Finding the pressure at which Co2CuPtO4 (P2/c) reaches a target density

At which pressure does the density of Co2CuPtO4 (P2/c) reach 9.417 g/cm³, within 0.010 g/cm³? Calculations with PBEsol in VASP 6.6.1 should answer this. Keep in mind that runs are restricted to 0, 2, 4 and 6 GPa.

A first run at 0 GPa comes out at 9.247 g/cm³. We are too low at the moment. Since pressure raises the density, 2 GPa is the sensible next step. It comes out at 9.331 g/cm³.

A straight line through the last two runs reaches the target at about 4.0 GPa. The nearest available setting is 4 GPa, which gives 9.412 g/cm³. This meets the target, and we stop.